Finding the biaxial strain in the (0001) plane that gives TaMoSeS3 (P3m1) a chosen volume per atom

The biaxial strain in the (0001) plane is varied for TaMoSeS3 (P3m1). The aim is a volume per atom of 19.556 Å³, with a tolerance of 0.020 Å³. GPAW computes each run with r2SCAN+D3(BJ). We can run the calculation at -0.5, 0, +0.5 and +1 %, and at no other setting.

First run: at 0 %, the value is 19.252 Å³. The value so far is too low. We know that stretching a crystal usually gives it more volume. The next setting is therefore +0.5 %. It gives 19.400 Å³.

Draw a straight line through the last two points. It meets the target near +1.03 %. At +1 %, the closest setting, we get 19.564 Å³. That lies within the tolerance. The search took three runs.